Screening crystals that contain oxygen by maximum zone-centre phonon frequency without LO shift

Which of 13 crystals that contain oxygen has a maximum zone-centre phonon frequency without LO shift of 462 cm⁻¹, within 20 cm⁻¹? The maximum zone-centre phonon frequency without LO shift is calculated with SevenNet-0 in SevenNet, one candidate at a time.

Earlier calculations already provide the mean nearest-neighbour distance for each candidate. These values are:

```
candidate	structure	mean nearest-neighbour distance (Å)
Ga2CO	P3m1	1.9733
CaTiCuO4	I4mm	1.9953
BaZr2SnO6	Pmm2	2.1723
Mg2ZrSiO6	R3	1.9003
CdCu2SiO4	P-3m1	1.8947
YTaO4	P2_1/c	2.0082
MgHgO2	Pmn2_1	2.0591
YAlO3	I4/mcm	1.9831
La2TiZnO6	Fm-3m	2.1188
Sr2I2O	Cmmm	2.9097
Lu2Ge2O5	P-3m1	2.2670
Ba3CdO4	Amm2	2.5083
Pb6Te5O	C2/m	2.9716
```

Earlier results show a trend for crystals that contain oxygen. Those whose mean nearest-neighbour distance is larger mostly have a lower maximum zone-centre phonon frequency without LO shift, and this guides the selection. First, La2TiZnO6 is calculated. Its maximum zone-centre phonon frequency without LO shift is 778 cm⁻¹. Above target, so the search moves to Sr2I2O, with a larger mean nearest-neighbour distance (2.9097 Å), and obtains 332 cm⁻¹. Too low. Next is Ba3CdO4, whose mean nearest-neighbour distance is smaller at 2.5083 Å. Result: 366 cm⁻¹. That is too low, so a crystal with a smaller mean nearest-neighbour distance comes next: Lu2Ge2O5, with a mean nearest-neighbour distance of 2.2670 Å. It gives 504 cm⁻¹. No untried candidate has a mean nearest-neighbour distance between 2.2670 Å and 2.5083 Å, the range that the results and the search rule point to. The search therefore ends without a result after four runs. The closest computed value was Lu2Ge2O5's, 504 cm⁻¹.